# Searching tantalum vacancies for one with the wanted defect formation energy

Among 11 tantalum vacancies, the aim was to find one whose defect formation energy is 2.571 eV, give or take 0.100 eV. Each candidate was calculated in turn with PBE, using GPAW. The table below gives the outward shift of the neighbours for each candidate, taken from earlier calculations.

\begin{tabular}{lrrr}
\hline
candidate & crystal structure & defect & mean outward shift of neighbours (Å) \\
\hline
HfTa2C3 & P-3m1 & Ta vacancy, cell of 23 atoms & 0.06 \\
TaGe2 & P6\_222 & Ta vacancy, cell of 26 atoms & -0.06 \\
TaSiAs & P4/nmm & Ta vacancy, cell of 23 atoms & -0.03 \\
HfTaNbC3 & P3m1 & Ta vacancy, cell of 23 atoms & 0.06 \\
TaSi3C4 & P3m1 & Ta vacancy, cell of 31 atoms & 0.07 \\
Ta10Si3Ge3 & Fmm2 & Ta vacancy (next to 2 Ge, 3 Si and 6 Ta), cell of 31 atoms & -0.05 \\
TaNbC2 & R-3m & Ta vacancy, cell of 27 atoms & 0.05 \\
Ta2VOs & Heusler & Ta vacancy, cell of 31 atoms & -0.03 \\
HfTaC2 & R-3m & Ta vacancy, cell of 31 atoms & 0.06 \\
YTaO4 & P2/c & Ta vacancy, cell of 23 atoms & 0.20 \\
Ta3NbC4 & P4/mmm & Ta vacancy (site 2 of 2), cell of 31 atoms & 0.03 \\
\hline
\end{tabular}

Past results for tantalum vacancies show the outward shift of the neighbours and defect formation energy rising together for the most part, with a larger outward shift of the neighbours generally meaning a higher defect formation energy. That shaped the order of the search.

1. For the Ta vacancy in YTaO4, the first candidate, the defect formation energy came out as 17.105 eV.
2. Too high, so I moved to a crystal with a smaller outward shift of the neighbours, namely the Ta vacancy in TaGe2 (−0.06 Å), which gave 2.068 eV.
3. A straight line through the last two results puts the target at an outward shift of the neighbours of about −0.05 Å. Of those left, the Ta vacancy in Ta10Si3Ge3 comes nearest with −0.05 Å, and it gave 2.624 eV.

So this is the crystal in question, and the search ended after three runs.